Among 13 films with (11-20) faces, one with an electron affinity of 3.790 eV is wanted. Results within 0.040 eV count as a match. The electron affinity comes from LDA calculations in VASP, done for one candidate after another. The atomic positions and cells were relaxed with PBE beforehand. We begin with known values. The following table gives the band gap of each candidate from earlier calculations.

```
candidate,crystal structure,film,band gap (eV)
Sr2H3I(11-20),P-3m1,8.5 Å,2.3
SiGe2Sn(11-20),R3m,"8.4 Å, H-capped",0.8
LiBC(11-20),P6_3/mmc,8.2 Å,1.2
MgSiO3(11-20),R3c,9.8 Å,3.3
Si3Sn(11-20),R3m,"10.2 Å, H-capped",0.9
Y4CdAs4S(11-20),R3m,9.0 Å,1.1
MgZnO2(11-20),P3m1,9.9 Å,2.0
BeSnAs2(11-20),R3m,4.0 Å,0.8
Ge3Sn(11-20),R3m,"8.5 Å, H-capped",0.6
InCuO2(11-20),P6_3/mmc,8.4 Å,0.2
CaMg2Bi2(11-20),–,"10 Å, Bi at the surface",0.6
Pb3SeS2(11-20),P-3m1,8.6 Å,1.2
SnPbTeS(11-20),R3m,11.0 Å,0.5
```

Among films with (11-20) faces, a larger band gap mostly goes with a smaller electron affinity. This is known from earlier results. It helps us choose the next candidate.

1. I started with SnPbTeS(11-20). The calculation gives 4.242 eV.
2. The last result is above the target. So I looked for a larger band gap. Y4CdAs4S(11-20) has a band gap of 1.1 eV and gives 3.623 eV.
3. A linear estimate from the last two results gives a band gap of about 0.9 eV. The closest remaining candidate is Si3Sn(11-20), at 0.9 eV. Its result is 3.797 eV.

The result lies within the tolerance. This crystal is the answer, found after three runs.